Calculations with PBEsol in VASP 6.6.1 are used to find the share of Ta replaced by Nb at which the mean nearest-neighbour distance of Ta2O5 (Pbam) comes to 1.848 Å, allowing a deviation of 0.001 Å. Only the settings 0, 25, 50, 75 and 100 % are accessible to calculation.

A first calculation at 50 % yields 1.855 Å. The value exceeds the target. One run alone does not indicate the direction of change, so a further run follows at 75 %, giving 1.852 Å. Although the change moved toward the target, it fell short, so the search proceeds further, to 100 %. The result there is 1.848 Å. This value lies within the tolerance, so no further runs are needed.